# Finding a crystal with a set effective electron mass among crystals of three elements

The task was to find, among 10 crystals of three elements, one whose effective electron mass was 0.429 mₑ within 0.010 mₑ. Candidates were calculated one at a time with PBEsol in VASP 6.6.1. Earlier calculations had given the band gap for every candidate, as listed below.

```
candidate  structure  band gap (eV)
SnCO4           P2_1            1.7
Be4SeS3        P-43m            2.4
MgSc2Se4      spinel            1.0
Cd6SeS5        P-4m2            0.9
Rb4ClF3        Pm-3m            5.1
RbYS2           R-3m            2.2
ZrSiO4         P-4m2            2.0
Mg3CdSe4          Cm            1.9
Al3Sb2As        Imm2            1.0
Li4SnO4          P-1            2.6
```

For crystals of three elements, a larger band gap had mostly come with a larger effective electron mass in earlier results, so the search followed that trend.

The effective electron mass of SnCO4, the first candidate, was 0.456 mₑ. This was too high, so the next candidate had a smaller band gap: MgSc2Se4, at 1.0 eV. It gave 0.428 mₑ. This was the crystal being looked for, and the search ended there.